**A chosen mean nearest-neighbour distance sought among crystals that contain palladium**

The question was which of 13 crystals that contain palladium has a mean nearest-neighbour distance of 2.808 Å, within 0.020 Å. The mean nearest-neighbour distance was calculated with LDA in SIESTA, for one candidate at a time. The following table lists the mean atomic mass of each candidate, as already known:

| candidate | mean atomic mass (u) |
|---|---|
| Pd2SiGe (Pmn2_1) | 78.39 |
| Cs2PdC2 (P-3m1) | 79.25 |
| SrPdAs (P6_3/mmc) | 89.65 |
| Au3PdSb (P2/m) | 163.82 |
| CoPdPt2Si4 (Pm) | 83.48 |
| PdSb2S6 (C2/m) | 60.26 |
| LiPd2Ge (Heusler) | 73.10 |
| SrPd2Si2 (I4/mmm) | 71.33 |
| Ta3Pd (Pm-3n) | 162.32 |
| CoPdPtW (Pmmm) | 136.07 |
| Pd2SeO (Fmmm) | 76.95 |
| InPd (CsCl type) | 110.62 |
| Y2Pd2SiTe (R3m) | 91.06 |

Among crystals that contain palladium, earlier results indicate that the mean nearest-neighbour distance is mostly larger where the mean atomic mass is higher. This served as a guide in the search.

For SrPdAs, the first candidate, the mean nearest-neighbour distance came out as 2.723 Å.

Too low, so the search moved to a higher mean atomic mass, choosing InPd at 110.62 u. It gave 2.797 Å.

The target of 2.808 Å is met within the tolerance, so this crystal is the one that was sought.